## Mean nearest-neighbour distance of OsO2 (rutile) as a function of biaxial strain in the (001) plane

This record follows a search for the biaxial strain in the (001) plane that brings the mean nearest-neighbour distance of OsO2 (rutile) to 1.957 Å, within 0.002 Å. All runs used PBEsol in the unnamed code. Results can be looked up for the settings 0, +1, +2 and +3 %, but not for any intermediate setting.

The first run, at 0 %, gives 1.945 Å. The value so far is too low. Since stretching a crystal usually moves its atoms apart, the next run moves to +2 %, which gives 1.969 Å. The last two runs, joined by a straight line, point to about +1.0 %. The nearest available setting is +1 %. It gives 1.957 Å. With this result the target of 1.957 Å is met, and the search ends.